Using the unnamed code and r2SCAN, a series of runs was performed on SiC (P6_3mc) to locate the biaxial strain in the (10-10) plane at which its volume per atom equals 10.389 Å³ within 0.020 Å³. Only the following settings can be computed: -1, -0.5, 0, +0.5 and +1 %.

A first calculation at -0.5 % gives a value of 10.245 Å³. The result up to this point is too low. Given that stretching a crystal usually gives it more volume, the setting +0.5 % is taken next, and it gives 10.420 Å³. With the target bracketed by -0.5 % and +0.5 %, a run at 0 %, between the two, gives 10.332 Å³. The target of 10.389 Å³ lies between the results for 0 % and +0.5 %, which are neighbouring settings, but neither result falls within the tolerance. The closer of the two is +0.5 %, with 10.420 Å³. Linear interpolation between the two results places the target at about +0.32 %.